For Rh (fcc) I wanted the strain along [111] under uniaxial stress at which the volume per atom reaches 14.298 Å³, within 0.010 Å³. I searched for it with GFN1-xTB calculations in tblite 0.8.0. Runs can be done at -1.2, 0, +1.2 and +2.4 % and at no other setting.

The first run, at 0 %, gave 14.223 Å³. The value so far is too low. Since stretching a crystal usually gives it more volume, I moved to +2.4 %, which gave 14.380 Å³. Following a straight line through the last two runs leads to about +1.1 %. The nearest available setting, +1.2 %, gave 14.300 Å³. Since this lies within the tolerance, no further runs were needed. The search took three runs in total.